**Share of Zr replaced by Hf needed for a given volume per atom of ZrNbN2 (P-6m2)**

For ZrNbN2 (P-6m2), the share of Zr replaced by Hf is adjusted until the volume per atom comes to 11.001 Å³, within 0.010 Å³. The volume per atom is calculated with PBEsol in VASP. Runs are available only at 0, 25, 50, 75 and 100 %.

The first setting is 0 %. It gives 11.053 Å³.

The starting setting was the most extreme one available. Its value exceeded the target. Settings on the far side do not exist, so the search moved the other way. With 50 %, the value is 10.953 Å³.

From a straight line through the last two runs, the target lies at about 26 %. At 25 %, the nearest setting, the result is 11.003 Å³.

The target of 11.001 Å³ is reached within the tolerance. The search ends here after three runs.

Below is a table of all runs from this description, listed in order of execution.

| share replaced (%) | volume per atom (Å³) |
|---|---|
| 0 | 11.053 |
| 50 | 10.953 |
| 25 | 11.003 |